Setting the share of S replaced by Se for a given mean nearest-neighbour distance of PtSnS4 (single layer)

The mean nearest-neighbour distance of PtSnS4 (single layer) is to be brought to 2.5291 Å, within 0.0060 Å, by choice of the share of S replaced by Se. Runs at several settings are calculated with LDA in VASP. Runs can be performed at the following settings only: 0, 25, 62.5, 87.5 and 100 %.

The first run is made at 25 %, and 2.4238 Å is obtained. This is too low, and with one run it is not yet known which way to go. A second run is made at 62.5 %, giving 2.4583 Å. Since the last step was in the right direction but too small, 100 % is calculated next, yielding 2.5262 Å. This result is accepted, as it falls within the tolerance of the target. The search required three runs.

The runs described in this section are listed below in chronological order.

| share replaced (%) | mean nearest-neighbour distance (Å) |
|---|---|
| 25 | 2.4238 |
| 62.5 | 2.4583 |
| 100 | 2.5262 |